The question addressed is which pressure brings the Fermi velocity of Ti (P6/mmm) to 2.49 ×10⁵ m/s, within 0.01 ×10⁵ m/s. Answers are obtained from PBEsol calculations carried out in FLEUR MaX-R8.1. Within this study, a crystal can be evaluated at 0, 4, 8 and 12 GPa only.

The initial setting is 12 GPa. This gives 2.57 ×10⁵ m/s.

The initial calculation was made at an extreme setting and produced a value above the target. This leaves only settings on one side, and the search proceeds to 4 GPa, for which the result is 2.40 ×10⁵ m/s.

According to a linear estimate based on the last two runs, the target should be met at about 8.2 GPa. At 8 GPa, the nearest setting that can be used, the result is 2.49 ×10⁵ m/s.

The result lies within the tolerance, so the search is concluded.